The search looks among 13 crystals that contain molybdenum for one with a formation energy of -1.1929 eV/atom ± 0.0900 eV/atom. Candidates are calculated one by one with PBEsol in GPAW 26.7.0. The candidates and their mean nearest-neighbour distances, as obtained in earlier calculations, are as follows.

| candidate | structure | mean nearest-neighbour distance (Å) |
|---|---|---|
| Ti3Mo3Si5 | Cm | 2.394 |
| Nb7Mo | Pm-3 | 2.646 |
| WMoSi4 | P4/mmm | 2.595 |
| W2MoGe6 | C222 | 2.639 |
| TiMoSi2Ge2 | C2 | 2.548 |
| NbMoO5 | I4mm | 1.859 |
| WMoSi3Ge | Cm | 2.600 |
| WMo2 | P-3m1 | 2.687 |
| ZrNbMo2N4 | Cmmm | 2.169 |
| TiMoN2 | P6_3/mmc | 2.135 |
| AgMo | P4/nmm | 2.668 |
| Nb5Pt2Mo | P-4m2 | 2.614 |
| Sr4Fe3MoO12 | P4/mmm | 2.062 |

The search draws on a trend seen earlier for crystals that contain molybdenum: a larger mean nearest-neighbour distance mostly comes with a higher formation energy. First, NbMoO5 is calculated. Its formation energy is -2.1927 eV/atom. To bring the value up, ZrNbMo2N4 is chosen for its larger mean nearest-neighbour distance of 2.169 Å. It yields -0.9264 eV/atom. Linear estimate from the last two results: a mean nearest-neighbour distance of about 2.104 Å. Nearest remaining candidate: TiMoN2 (2.135 Å). Result: -1.1312 eV/atom. The search therefore ends: this is the crystal sought.